At what biaxial strain in the (10-10) plane does the volume per atom of CuScO2 (R-3m) reach 13.18 Å³, within 0.02 Å³? This is determined by calculations with PET-MAD-S 1.6 in UPET. The runs are restricted to the settings 0, +1, +2 and +3 %. Intermediate values cannot be computed.

The search begins at 0 %, with a result of 12.71 Å³.
It is known that stretching a crystal usually gives it more volume. With the current value too low, this points to +2 % as the next setting, which gives 13.02 Å³.
Drawing a straight line through the last two results places the target at about +3.0 %. The run is made at +3 %, the nearest setting, and gives 13.18 Å³.
This value meets the tolerance, and no further runs are needed.